Which of 14 crystals that contain boron reaches a band gap of 1.58 eV, within 0.10 eV? We answer by computing candidates in turn with AM05 in VASP 6.6.1. Earlier calculations give the mean nearest-neighbour distance of each candidate, as listed below.

| candidate | structure | mean nearest-neighbour distance (Å) |
|---|---|---|
| GaBP2 | P-4m2 | 2.10 |
| Al4GaBN6 | P3m1 | 1.81 |
| YB6 | Pm-3m | 1.82 |
| BAsO4 | I-4 | 1.51 |
| CoNiB2 | P4/mmm | 2.13 |
| InB2PN2 | I-4m2 | 1.82 |
| BNO2 | Pmm2 | 1.43 |
| AlB2 | P6/mmm | 1.95 |
| B3P2N | Imm2 | 1.71 |
| B3PN2 | Imm2 | 1.64 |
| B2SbN | R3m | 1.77 |
| ThB12 | Fm-3m | 1.82 |
| B2AsN | R3m | 1.71 |
| Al2GaB3N6 | P3m1 | 1.66 |

Among crystals that contain boron, those with a larger mean nearest-neighbour distance mostly have a smaller band gap, according to earlier results. The search uses this trend. We start with CoNiB2, which gives 0.00 eV. The value lies below the target, so we move to a smaller mean nearest-neighbour distance. YB6 has 1.82 Å and gives 0.00 eV. The result is too low. We therefore pick a crystal with a smaller mean nearest-neighbour distance: B3PN2, at 1.64 Å. It gives 0.43 eV. Since the value is below the target, we try BAsO4, with a smaller mean nearest-neighbour distance of 1.51 Å. This gives 4.50 eV. A total of four runs did not yield the wanted crystal. The search rule, together with these results, points to a mean nearest-neighbour distance between 1.51 Å and 1.64 Å. None of the untried candidates has a mean nearest-neighbour distance within these bounds. The result closest to the target was that of B3PN2, at 0.43 eV.